Volume per atom of Sc3InN4 (R-3m) as a function of strain along [0001] under uniaxial stress

At which strain along [0001] under uniaxial stress does the volume per atom of Sc3InN4 (R-3m) reach 11.34 Å³, within 0.01 Å³? PBEsol calculations in VASP are used to find out. Runs are restricted to -4.5, -3, -1.5 and 0 %, with no intermediate settings possible.

We start at -1.5 % and obtain 11.44 Å³. The value so far is too high. Since stretching a crystal usually gives it more volume, the next run uses -3 %, which gives 11.34 Å³. This meets the target: at -3 % the value is 11.34 Å³, after two runs.